The question here is which strain along [110] under uniaxial stress gives Ba3Zr2TiO9 (P4/mmm) a volume per atom of 14.66 Å³, within 0.01 Å³. I calculated it with MACE-MPA-0 in MACE. The only settings available for runs are -0.5, 0, +0.5 and +1 %.

I began with 0 % and got 14.69 Å³. The result so far is too high. Since stretching a crystal usually gives it more volume, I moved to -0.5 %, which gives 14.66 Å³. This lies within the tolerance, which ends the search after two runs.